Using PBE in GPAW 26.7.0, we search for the shear strain between [100] and [001] that gives Ga2InP3 (I-4m2) a minimum direct gap of 1.14 eV, within a tolerance of 0.01 eV. Before these calculations, the crystal structures were relaxed with a different method, PBEsol. In this set of calculations, runs are possible at 0, +2.25, +4.5 and +6.75 % and nowhere in between.

A first run at 0 % comes out at 1.27 eV. We started at the edge of the range and landed too high. From here the search can only go one way, so we try +4.5 %. This gives 1.14 eV. That meets the target, so we stop after two runs.